## Searching films with (11-20) faces for a given electron affinity

The aim is to find, among 10 films with (11-20) faces, a crystal with an electron affinity of 4.15 eV within 0.10 eV. Candidates are calculated one after another with PBEsol in Quantum ESPRESSO.

The table lists the band gap of each candidate, taken from earlier calculations.

```
candidate,crystal structure,film,band gap (eV)
NiPtTe2(11-20),R3m,3.9 Å,0.216
PdAs2O6(11-20),P-31m,9.8 Å,0.192
ScAlO3(11-20),R3m,11.2 Å,3.891
MgZn3CdSe5(11-20),R3m,6.1 Å,2.051
B2PN(11-20),P3m1,8.6 Å,0.747
GaAuTeSe(11-20),R3m,8.6 Å,0.860
Cd2PCl(11-20),R3m,8.6 Å,1.020
Cd2SeS(11-20),R3m,6.3 Å,1.577
SrBi2O6(11-20),P-31m,8.4 Å,0.731
SrMg2Bi2(11-20),P-3m1,9.6 Å,0.683
```

Earlier results for films with (11-20) faces show that those with a larger band gap mostly have a smaller electron affinity. This guides the choice of candidates. The first candidate is MgZn3CdSe5(11-20), and its electron affinity comes out as 3.75 eV. Since the value is too low, we turn to Cd2SeS(11-20), with a smaller band gap of 1.577 eV. The result is 4.16 eV. The result is close enough to 4.15 eV, so this crystal is the one the search was looking for.